For Mg2AsCl (P3m1), the band gap should reach 2.05 eV, give or take 0.02 eV. The setting varied is the biaxial strain in the (0001) plane, and each run uses G0W0@LDA in ABINIT 10.8.3. The structures used here come from an earlier relaxation with PBEsol. Runs are available only at the following settings: -2.4, -1.2, 0, +1.2 and +2.4 %.

The first calculation is done at 0 % and comes out at 1.97 eV.

Too low so far. To find out which way to move, a second run is done at -1.2 %, with a result of 1.87 eV.

A linear estimate from the last two runs points to about +1.0 %. The run is made at +1.2 %, the nearest available setting, and yields 2.05 eV.

The result lies within the tolerance, and the search is finished.